# Tuning the in-plane stress of HfSnO4 (Cmmm) by biaxial strain in the (001) plane

This search determines the biaxial strain in the (001) plane that gives HfSnO4 (Cmmm) an in-plane stress of 2.26 GPa within 0.30 GPa. Each run is a PBE calculation in CP2K 2026.2. Results can be obtained for -1, -0.5, +0.5 and +1 %, and for no setting in between or beyond.

A first run at +0.5 % yields 1.51 GPa.

The next run uses +1 % and gives 2.97 GPa. It was chosen because the value so far is too low and more stretching needs more tensile stress.

No setting meets the target. +0.5 % and +1 % are neighbouring settings whose results bracket 2.26 GPa, but neither lies within the tolerance. The closer one is +1 %, with 2.97 GPa. A straight line between the two results reaches 2.26 GPa at about +0.76 %.